The thickness of a hydrogen-capped film with (11-20) faces is sought at which the band gap of SiC (wurtzite) reaches 3.085 eV, within 0.040 eV. This is answered by calculations with PBE in VASP. Calculations can be carried out at 4.6, 6.2, 7.7 and 9.3 Å, and at no other settings.

The first run is made at 4.6 Å. It gives 3.692 eV. Too high a value was returned by the first run. That run had been made at an extreme setting. For this reason the remaining candidates all lie on one side, and 7.7 Å is taken next. The result is 3.084 eV. The tolerance is met, so no further runs are needed.